The task is to find, among 10 films with (001) faces that contain cobalt, a crystal whose density of states near the Fermi level is 1.366 states/eV per atom, to within 0.030 states/eV per atom. Each candidate is calculated in turn with PBEsol in VASP. The table below lists the mean nearest-neighbour distance of each candidate, taken from earlier calculations.

```
candidate      crystal structure                    film  mean nearest-neighbour distance (Å)
CoWP(001)                   Pnma                  13.4 Å                                2.240
Co2Ni2Cu(001)               Immm                   6.2 Å                                2.374
Al2Co(001)                I4/mmm                   8.3 Å                                2.478
AlCoRu(001)                 Cmcm                  10.6 Å                                2.419
CoNiB2(001)               P2_1/m                   5.3 Å                                1.891
CoRh(001)                   C2/m                   8.6 Å                                2.492
CoCu2(001)                I4/mmm                  11.0 Å                                2.452
Co3Cu2(001)                 C2/m                   7.9 Å                                2.383
Co(001)                    Fd-3m                   4.3 Å                                2.249
CoNi2Si3(001)                  –  8 Å, Co at the surface                                2.243
```

The choice is guided by earlier results for films with (001) faces that contain cobalt. In these, a larger mean nearest-neighbour distance mostly comes with a higher density of states near the Fermi level.

First we calculate CoNiB2(001) and obtain 0.650 states/eV per atom. Below the target: a larger mean nearest-neighbour distance is needed, and Co(001), at 2.249 Å, gives 1.365 states/eV per atom. This matches the target within the tolerance, so this crystal is the one we were looking for.